Biaxial strain in the (001) plane as a control on the band gap of SnCl4 (P2/c)

I sought the biaxial strain in the (001) plane at which the band gap of SnCl4 (P2/c) comes to 3.596 eV with a tolerance of 0.001 eV, running HSE06 calculations in VASP 6.6.1 at several settings. The geometries come from an earlier relaxation with PBE+D3(BJ). Calculations are available only at the following settings: -4.5, -3, -1.5 and 0 %.

A first calculation at 0 % yields 3.615 eV. I began at one end of the range of settings, and the result there was too high. All remaining candidates lie on the opposite side, so the second run uses -1.5 %. It gives 3.599 eV. The direction was right, the distance too small. Going on to -3 %, I find 3.596 eV. That is close enough to 3.596 eV, and the search is complete.